We vary the biaxial strain in the (0001) plane for SiC (P3m1). The goal is a strain normal to the plane of −0.33 %, within 0.04 %. The calculations use PBE in VASP 6.6.1. Settings in between cannot be run. The allowed settings are -2.4, -1.2, +1.2 and +2.4 %.

At +2.4 %, the first run gives −0.43 %. Our value is too low. It is known that a crystal that is stretched in a plane usually gets thinner across it. This points to −1.2 % as the next setting. With −1.2 %, the value is 0.23 %. One result at −1.2 % and one at +2.4 % enclose the target. The next setting, +1.2 %, lies between them. It gives −0.22 %. The settings +1.2 % and +2.4 % are neighbours. The target of −0.33 % lies between their results. Neither result is within the tolerance. The closer one is +2.4 %, with −0.43 %. A straight line between the two results reaches −0.33 % at about +1.8 %.

Here are all of these runs in one table. The first row is the earliest run.

| strain (%) | normal strain (%) |
|---|---|
| 2.4 | −0.43 |
| −1.2 | 0.23 |
| 1.2 | −0.22 |